For IrSn2 (fluorite), the question is which pressure brings the mean nearest-neighbour distance to 2.7422 Å within 0.0010 Å. Calculations with PBEsol in VASP 6.6.1 were used to find out. Because the available runs cover just 0, 1, 2 and 4 GPa, the question can only be answered to the resolution of these settings.

Starting at 0 GPa gives a value of 2.7491 Å. It is known that pressure usually brings the atoms closer together. As the result up to this point was too high, this pointed towards 2 GPa, which gave 2.7356 Å. The last two runs, joined by a straight line, point to about 1.0 GPa. At 1 GPa, the closest setting to that, the value is 2.7422 Å. This is close enough to 2.7422 Å to meet the tolerance, and so the search ended.

All the calculations mentioned so far are collected in the table below, in chronological order.

\begin{tabular}{lr}
\hline
pressure (GPa) & mean nearest-neighbour distance (Å) \\
\hline
0 & 2.7491 \\
2 & 2.7356 \\
1 & 2.7422 \\
\hline
\end{tabular}